# Finding the biaxial strain in the (001) plane that gives VRu (CsCl type) a desired mean nearest-neighbour distance

The question addressed here is at which biaxial strain in the (001) plane the mean nearest-neighbour distance of VRu (CsCl type) reaches 2.5820 Å, within 0.0004 Å, and it is answered by r2SCAN calculations in VASP. Calculations are available only at -2, -1, 0, +1 and +2 %, so the answer can be given only in terms of these settings.

Starting at 0 %, the first run returns 2.5892 Å. The value obtained so far is too high, and since stretching a crystal usually moves its atoms apart, the next run was placed at -1 %, which gave 2.5831 Å. This is closer to the target but still short of it, and the search therefore continues in the same direction at -2 %, which yields 2.5820 Å. This falls within the tolerance around the target of 2.5820 Å, so the search closes after three runs.